The aim is to establish the biaxial strain in the (001) plane for which the mean nearest-neighbour distance of Co2P (antifluorite) lies within 0.001 Å of 2.219 Å. To this end, runs at several settings were made with LDA in GPAW. Calculations can be performed only at the following settings: 0, +0.75, +1.5 and +2.25 %.

Starting at 0 %, one obtains 2.195 Å. The value obtained so far is too low. Since stretching a crystal usually moves its atoms apart, the next run is made at +0.75 %, which gives 2.203 Å. A straight line through the last two runs reaches the target at about +2.25 %. The nearest available setting is +2.25 %, which gives 2.219 Å. This result agrees with the target of 2.219 Å within the tolerance, and the search ends after three runs.